A formation energy target and a screen of crystals that contain titanium

The question is which of 12 crystals that contain titanium has a formation energy of -0.5726 eV/atom, within 0.0600 eV/atom. The formation energy is calculated with PBEsol in Quantum ESPRESSO, one candidate at a time. Earlier calculations give the volume per atom of every candidate, listed below.

```
candidate              volume per atom (Å³)
TiNbAl6 (P4/mmm)                     15.583
TiPd3 (I4/mmm)                       14.563
Ti2Mo3 (C2/m)                        15.444
Ti3SbO2 (P-3m1)                      12.589
Zr2TiN3 (P2/m)                       11.047
TiPd (P4/nmm)                        15.317
Zr2TiTaN4 (P4/mmm)                   10.873
K2TiCl6 (Fm-3m)                      25.396
HfTiV2O8 (C222)                      11.576
Ti2Al2Cu2PtIr (P-4m2)                13.904
Zr2HfTiN4 (C2/m)                     11.107
TiNbSi4 (Pmma)                       14.290
```

The choice is guided by a trend seen in earlier results for crystals that contain titanium: a larger volume per atom mostly goes with a higher formation energy.

The first candidate is Ti3SbO2, and its formation energy comes out as -1.7065 eV/atom.

With the last result too low, TiNbAl6 follows (volume per atom 15.583 Å³, which is larger), and it gives -0.4215 eV/atom.

A straight line through the last two results puts the target at a volume per atom of about 15.231 Å³. Of those left, TiPd comes nearest (15.317 Å³), and it gives -0.5365 eV/atom.

It falls within the tolerance, so the crystal has been found.